Search among crystals that contain indium for a given band gap

Which of 10 crystals that contain indium has a band gap of 0.37 eV, within 0.07 eV? The band gap is calculated with RPBE in SIESTA, one candidate at a time. The calculations used structures previously relaxed with PBEsol.

Already available for all candidates is the mean atomic mass:

```
candidate,structure,mean atomic mass (u)
YAlIn2N4,P3m1,50.19
Sc4GaInN6,Pm,37.37
Sc2InBN4,Cm,33.95
AlGaIn4Sb6,P3m1,107.21
AlIn2Cu3O6,C2/m,45.27
Y2ScAlIn4N8,P3m1,51.32
AlGaIn4N6,P3m1,53.34
Sc2Al3In3O12,R3,35.37
MnInNi2,Heusler,71.79
GaInO3,R32,46.51
```

Among crystals that contain indium, earlier results indicate that a higher mean atomic mass mostly goes with a smaller band gap. The choice of candidates was guided by this.

The search begins with Sc4GaInN6, which gives 1.09 eV.

Above target, hence a candidate with a higher mean atomic mass: AlGaIn4N6 (mean atomic mass 53.34 u) gives 0.36 eV.

This result meets the target of 0.37 eV, so the crystal sought has been found, after two runs.